13 crystals of space group C222. Looking for a mean nearest-neighbour distance of 2.6759 Å (within 0.0500 Å). One calculation per candidate, PBE in Quantum ESPRESSO.

Each candidate's mean atomic mass is already available. Here it is.

```
candidate    mean atomic mass (u)
YSc4Ga2InN8                  39.7
In8NiAu                     117.4
ZrHf3O8                      62.9
Mn2SeS                       55.2
Ti2NbGe6                     69.4
ZrTi3Se8                     72.2
Hf3TiSi8                     67.3
HfSi2O6                      36.7
Ge2CO6                       28.1
TiTa2Si6                     64.3
TiSn2O6                      42.4
ZrGe3O8                      36.4
GeC2O6                       21.4
```

Earlier results on crystals of space group C222: mean atomic mass and mean nearest-neighbour distance mostly rise together. A higher mean atomic mass usually means a larger mean nearest-neighbour distance. This guides which candidate to try.

Started with ZrGe3O8. Got 1.9295 Å. Under target, so higher mean atomic mass next. Candidate Ti2NbGe6, mean atomic mass 69.4 u. Result: 2.6789 Å. Ti2NbGe6 meets the target with 2.6789 Å. Done after two runs.